Which strain along [0001] under uniaxial stress puts the minimum direct gap of AlIn2N3 (P3m1) at 0.58 eV, within 0.01 eV? Calculations with r2SCAN in GPAW settle it. Runs are only available at 0, +0.5, +1 and +1.5 %.

Starting at 0 %: 0.70 eV. The value from the first run, at the edge of the available settings, is too high. That leaves one direction only, and +0.5 % gives 0.66 eV.

Drawing a straight line through the last two results gives about +1.50 %. At +1.5 %, the closest setting, the result is 0.58 eV. This is within the tolerance, and the search is done.

The table lists every run from above in the order it was made.

<table>
<tr><th>strain (%)</th><th>minimum direct gap (eV)</th></tr>
<tr><td>0</td><td>0.70</td></tr>
<tr><td>0.5</td><td>0.66</td></tr>
<tr><td>1.5</td><td>0.58</td></tr>
</table>